For NiCu3Pt2 (Cm), the question is which biaxial strain in the (001) plane gives a volume per atom of 12.352 Å³ within 0.020 Å³. Each run is a PBEsol calculation in VASP 6.6.1. The answer is limited to the computed settings, which are -3, -2, -1 and 0 %.

At 0 %, the starting point, the result is 12.515 Å³.

The last result is too high. As stretching a crystal usually gives it more volume, the next candidate is -2 %, whose run gives 12.213 Å³.

The last two results, joined by a straight line, point to about -1.1 %. At -1 %, the nearest setting, the result is 12.363 Å³.

The run at -1 % gives 12.363 Å³, which meets the target of 12.352 Å³.